**Dependence of the volume per atom of ZnS (wurtzite) on uniaxial strain along x**

The aim was to find the uniaxial strain along x at which the volume per atom of ZnS (wurtzite) reached 20.53 Å³, within 0.03 Å³. This was determined by calculations with PBE in the unnamed plane-wave code. Only the settings 0, +0.6, +1.2, +1.8, +2.4 and +3 % were accessible to the calculations.

The first run, at 0 %, gave 20.18 Å³.
The current value was too low, and because stretching a crystal usually gives it more volume, the search turned to the side this implied. At +1.2 % the result was 20.43 Å³.
From a linear estimate based on the last two runs, the target was expected at about +1.68 %. The next run, at +1.8 %, gave 20.55 Å³.
This value satisfied the tolerance set for the target, and the search finished after three runs in total.